### Target minimum direct gap for Zn2SeS (R3m): search over strain along [1-100] under uniaxial stress

This search targets a minimum direct gap of 1.295 eV, within 0.006 eV, for Zn2SeS (R3m), varying the strain along [1-100] under uniaxial stress. All runs use PBE in VASP 6.6.1. Calculations are available only at the following settings: 0, +0.75, +1.5 and +2.25 %.

Starting at 0 %, the calculation returns 1.345 eV. The first run used the extreme setting at one end of the available range, and its value was already too high. Only settings on one side of it could therefore bring the value down, and the next run used +0.75 %, which gave 1.315 eV. Linear estimation from the last two runs places the target near +1.25 %. The closest available setting, +1.5 %, gives 1.283 eV. The target of 1.295 eV falls between the results for +0.75 % and +1.5 %, which are neighbouring settings. Both results miss it by more than the tolerance. The nearest is +1.5 %, which gives 1.283 eV. On a straight line between the two, the target corresponds to roughly +1.22 %.